Task: find the strain along [0001] under uniaxial stress at which the uniaxial stress of CsSbP2O8 (P-3) reaches 0.50 GPa within 0.07 GPa, using MACE-MPA-0 calculations in MACE 0.3.16. Only the settings -1.6, -0.8, +0.8 and +1.6 % are available for runs.

First, at +0.8 %, the result is 0.35 GPa.

So far the value is too low, and more stretching needs more tensile stress. This points to +1.6 %, giving 0.71 GPa. Between neighbouring settings +0.8 % and +1.6 % the result passes 0.50 GPa without coming within the tolerance. Best: +0.8 %, 0.35 GPa. Interpolated estimate: about +1.13 %.